For Sn (diamond), we want a volume per atom of 36.43 Å³ (within 0.07 Å³) and ask which biaxial strain in the (111) plane gives it. Calculations with PBEsol in SIESTA were used to find out. The runs were limited to -1, 0, +1 and +2 %, so no other settings were available to us.

The first run, at -1 %, gives 34.98 Å³. Since stretching a crystal usually gives it more volume and our value was too low, it made sense to try +1 % next. That run gave 35.93 Å³. A straight line through the last two runs reaches the target at about +2.1 %. The nearest setting we can use is +2 %, and it gives 36.44 Å³. That lies within the tolerance of the target, so no more runs are needed.